The task is to find the biaxial strain in the (0001) plane at which CrFeO3 (R3c) has a volume per atom of 9.77 Å³, to within 0.02 Å³. Each run uses rigid-ion Morse in LAMMPS 22 Jul 2025. Runs can only be done at -1, 0, +1 and +2 %. Nothing in between is available.

We start at 0 % and obtain 9.67 Å³. The value so far is too low. Since stretching a crystal usually gives it more volume, the next run moves to +1 %, which gives 9.77 Å³. This meets the target: at +1 %, the value is 9.77 Å³.